The question addressed was which of 11 crystals of space group Pmmm would have a maximum zone-centre phonon frequency without LO shift of 613.1 cm⁻¹ with a tolerance of 20.0 cm⁻¹. Calculations with PET-OMAD-S in UPET were performed on one candidate at a time.

Earlier calculations had already provided the volume per atom for each candidate, as shown below.

```
candidate   volume per atom (Å³)
GaCdCu                      17.6
HfTaSiGe                    16.8
LiYAuP2                     16.6
Tl2Pt10AsP                  16.2
Ta3Al5                      16.0
ZrTiH2                      11.3
Pb4Se3S                     27.8
CsBaI2Cl                    48.6
LiLaSnP2                    20.5
Ti2NbVSi4                   14.2
LiYZnP2                     16.2
```

Earlier results for crystals of space group Pmmm showed that those with a larger volume per atom mostly had a lower maximum zone-centre phonon frequency without LO shift, and this guided the choice of candidates.

The search began with GaCdCu, which gave a maximum zone-centre phonon frequency without LO shift of 240.2 cm⁻¹. As the value fell short of the target, the next candidate was ZrTiH2, whose volume per atom was smaller at 11.3 Å³. The result was 1362.9 cm⁻¹. A linear estimate based on the last two results gave a volume per atom of about 15.5 Å³. The candidate Ta3Al5, with 16.0 Å³, was closest and resulted in 356.9 cm⁻¹. By a linear estimate from the two latest results, the target corresponds to a volume per atom of about 14.8 Å³. The closest remaining candidate, Ti2NbVSi4 at 14.2 Å³, yielded 409.2 cm⁻¹. The search ended without a match. The results so far, together with the rule that guided the search, placed the volume per atom of the wanted crystal between 11.3 Å³ and 14.2 Å³, but none of the untried candidates had a volume per atom in that range. The closest result was that of Ti2NbVSi4, at 409.2 cm⁻¹.